For FeB (Pnma), the density depends on the biaxial strain in the (001) plane. Runs with MACE-MPA-0 in MACE 0.3.16 find the biaxial strain in the (001) plane that gives 7.139 g/cm³, within 0.007 g/cm³. Only the settings -1.5, -1, -0.5 and 0 % can be computed.

First run at -1.5 %. Result: 7.228 g/cm³. The value is too high. We know that stretching a crystal usually lowers its density. So we move to -1 %. The result is 7.181 g/cm³. From the last two runs, a straight line puts the target at about -0.55 %. At -0.5 %, the closest setting, the run gives 7.135 g/cm³. The result is close enough to the target. No further run is needed.